The task was to determine the biaxial strain in the (001) plane that brings the mean nearest-neighbour distance of MnPt7 (Cmmm) to 2.6752 Å within 0.0030 Å. I used PBEsol in VASP 6.6.1 for this. The calculations can only be carried out at -1.5, -0.75, 0, +0.75 and +1.5 %, so the answer is limited to these settings.

The starting point was 0 %, where the result was 2.7145 Å. It is known that stretching a crystal usually moves its atoms apart. As the value was too high, the next run used -0.75 %, and the result was 2.6953 Å.

A linear estimate based on the last two runs gives about -1.54 %, so I took the nearest available setting, -1.5 %. It gave 2.6744 Å. As this is within the tolerance, no further runs were needed. The search took three runs in total.